Which of 13 crystals of space group P4/mmm that contain oxygen has an elastic constant C33 of 212.31 GPa, within 9.00 GPa? You calculate the elastic constant C33 for one candidate at a time with MACE-MPA-0 in MACE. We start from known values. The next table gives the volume per atom of each candidate from earlier work.

| candidate | volume per atom (Å³) |
|---|---|
| Na6IClO2 | 20.66 |
| Mg2ZrHfO6 | 13.78 |
| BaSrRu2O6 | 13.00 |
| BaYAu2O5 | 15.44 |
| SrPbO2 | 18.03 |
| Ba2TaPbO6 | 16.16 |
| KLaSn2O6 | 13.82 |
| ZrSnPb2O6 | 14.43 |
| SrAl2SnO6 | 10.86 |
| Mg2ZnGeO4 | 10.96 |
| ScPb2AsO6 | 13.08 |
| Ba3CaAs2O | 36.75 |
| EuTiSO2 | 15.15 |

Past results for crystals of space group P4/mmm that contain oxygen guide the search. In these crystals a larger volume per atom mostly means a lower elastic constant C33. The search begins with BaSrRu2O6. The calculation yields an elastic constant C33 of 232.32 GPa. That is too high, so the next candidate has a larger volume per atom: EuTiSO2, with 15.15 Å³. It gives 215.44 GPa. That matches the target of 212.31 GPa, and the search ends after two runs.